We searched for the biaxial strain in the (0001) plane that brought the strain normal to the plane of Ge (P6_3/mmc) to −0.3 %, to within 0.1 %, using LDA calculations in CP2K 2026.2. Only a fixed set of settings was available for the simulations: -2.4, -1.2, +1.2 and +2.4 %.

The first run, at −2.4 %, gave 0.7 %.

With the current value too high, the search drew on a basic fact: a crystal that is stretched in a plane usually gets thinner across it. Following it, the next run was made at +1.2 % and gave −0.3 %. The value was within the tolerance of the target, which ended the search after two runs.